Searching crystals that contain arsenic for a target band gap

Using GPAW at the PBE0@PBE level, I search 10 crystals that contain arsenic for a band gap of 5.586 eV, with a tolerance of 0.200 eV, calculating one candidate at a time. The structures used here had been relaxed beforehand with PBE, a different method. The mean atomic mass is already known for every candidate and is listed below.

```
candidate  structure  mean atomic mass (u)
Ga3As2P           Cm                  65.0
AlGaInAs3         Cm                  72.7
Zn2As2O7        C2/m                  35.7
AlGa4As5          Cm                  68.0
GaAsO4        P3_121                  34.8
AlGaSbAs         R3m                  73.3
LiAlAs2O7         C2                  26.9
Al2GaAsP2       Imm2                  43.4
Al2AsP            Cm                  40.0
Al2GaAs3        P3m1                  58.1
```

Earlier results for crystals that contain arsenic show that those with a higher mean atomic mass mostly have a smaller band gap. I use this trend to guide the choice of the next candidate. A first calculation for Zn2As2O7 yields 4.466 eV. Since the value is too low, the next candidate should have a lower mean atomic mass. I take LiAlAs2O7 (26.9 u), which yields 5.767 eV. The value agrees with 5.586 eV within the tolerance, so this crystal is the answer to the search.